Question: at which pressure does the lattice parameter c of TiSi2O6 (C2) come to 5.373 Å, within 0.020 Å? I answer it with PBE calculations in Quantum ESPRESSO. Only 0, 2.5, 5, 7.5 and 10 GPa can be computed, so I stay with those.

First run, at 0 GPa: 5.764 Å. I need to correct a value that is too high. Given that pressure usually shortens the lattice parameters, the setting to try is 5 GPa. It yields 5.479 Å. A linear estimate gives about 6.9 GPa. I take 7.5 GPa, the nearest setting, and get 5.415 Å. The last two points, joined by a straight line, put the target near 9.1 GPa. Closest available: 10 GPa. It gives 5.374 Å. That is within the tolerance, so I stop here.

The runs described above, in the order they were made:

```
pressure (GPa)  c (Å)
0               5.764
5               5.479
7.5             5.415
10              5.374
```